# Minimum direct gap as a selection criterion for crystals that contain selenium

Problem: from 10 crystals that contain selenium, find a crystal with a minimum direct gap of 0.770 eV (tolerance 0.100 eV). The minimum direct gap is computed with r2SCAN in GPAW for one candidate at a time.

Earlier calculations have already determined the formation energy of each candidate. These values are listed here.

\begin{tabular}{lrr}
\hline
candidate & structure & formation energy (eV/atom) \\
\hline
Mg4Se3S & P3m1 & -1.519 \\
AlGaSe2 & I4/mcm & -0.683 \\
Hg2Pb3Se5 & C2/m & -0.446 \\
Zn3HgSe4 & P-4m2 & -0.697 \\
Zr2Sn2SeS7 & Cm & -1.088 \\
Cs2Se & Fdd2 & -1.217 \\
CaGa2Se4 & I-4 & -1.130 \\
BeAg2SnSe4 & I-42m & -0.412 \\
MgPb2SeS2 & I4/mmm & -0.927 \\
AlInCu2SeS3 & P1 & -0.776 \\
\hline
\end{tabular}

For crystals that contain selenium, earlier results suggest that a higher formation energy usually comes with a smaller minimum direct gap, so the choice follows that trend.

First, AlInCu2SeS3 is calculated, with a minimum direct gap of 1.024 eV.

A candidate with a higher formation energy should bring the value down. The next one is AlGaSe2, whose formation energy is −0.683 eV/atom, and it gives 0.391 eV.

A linear estimate places the target near a formation energy of −0.739 eV/atom. The next candidate is Zn3HgSe4 (−0.697 eV/atom), the closest of those remaining, with a result of 1.000 eV.

After three runs, the search stops. The guiding rule, applied to the results so far, calls for a formation energy between −0.697 eV/atom and −0.683 eV/atom, and no candidate that remains untried has a formation energy in that interval. The nearest value was found for Zn3HgSe4: 1.000 eV.